Which of the crystals that contain platinum has the wanted mean nearest-neighbour distance

A mean nearest-neighbour distance of 2.4652 Å, within 0.0200 Å, is sought among 13 crystals that contain platinum. The mean nearest-neighbour distance of each candidate is obtained separately from a rev-vdW-DF2 calculation in VASP.

What is known beforehand is the mean atomic mass of each candidate, as given below.

| candidate | mean atomic mass (u) |
|---|---|
| PtSeO (P3m1) | 96.7 |
| PdPtTeSe3 (P2_1) | 111.0 |
| PtSn2S6 (C2/m) | 69.4 |
| PtGe3Se2S2 (Imm2) | 79.4 |
| HfPtTe4 (P2/m) | 147.3 |
| PtSnSe4 (P2/c) | 104.9 |
| Pt2Se3S (Pm) | 109.9 |
| ZrVPtSe6 (P3m1) | 90.1 |
| TaPtTe4 (P2/m) | 147.7 |
| TiPtMo2Te8 (Pmm2) | 121.3 |
| NiPt3O8 (P-3m1) | 64.3 |
| PtSnSe4 (P2/m) | 104.9 |
| MnPtSn (P4_2/mmc) | 122.9 |

Within crystals that contain platinum, previous results suggest that a higher mean atomic mass usually comes with a larger mean nearest-neighbour distance, so the mean atomic mass serves as a guide. The search opens with PdPtTeSe3, for which the result is 2.4892 Å. Since the result lies above the target, the next candidate should have a lower mean atomic mass. The crystal Pt2Se3S, with 109.9 u, gives 2.4777 Å. With this the result falls inside the tolerance, which identifies the crystal that was looked for.